To find the pressure at which the minimum direct gap of Na2CuCl3 (P-3m1) comes to 2.0 eV, give or take 0.1 eV, I did a series of PBEsol runs in VASP. Runs are possible at 0, 3, 6 and 12 GPa and at no other settings.

I started at 0 GPa, which gives 1.6 eV.

The next run uses 6 GPa and gives 2.2 eV. I chose it because the first run, made at the extreme setting, gave a result that was too low, so only settings on one side were left.

The linear estimate from the last two points is about 4.0 GPa. I ran the closest available setting, 3 GPa, and got 1.9 eV.

The target of 2.0 eV is met within the tolerance, and the search stops.